The strain normal to the plane of TaC (rock salt) is to be brought to 0.96 % (tolerance 0.09 %) by varying the biaxial strain in the (001) plane. Each run uses MACE-MPA-0 in MACE. Runs can be set up at -1.6, -0.8, +0.8 and +1.6 %. Intermediate settings are not possible.

Initial setting +0.8 %. Result: -0.43 %. The value is too low. A crystal that is stretched in a plane usually gets thinner across it, so the search moves to -0.8 %, which gives 0.45 %.

Straight-line estimate: -1.73 %. Next run at the nearest available setting, -1.6 %. Result 0.92 %. The target was 0.96 %, and this result is within tolerance. Done.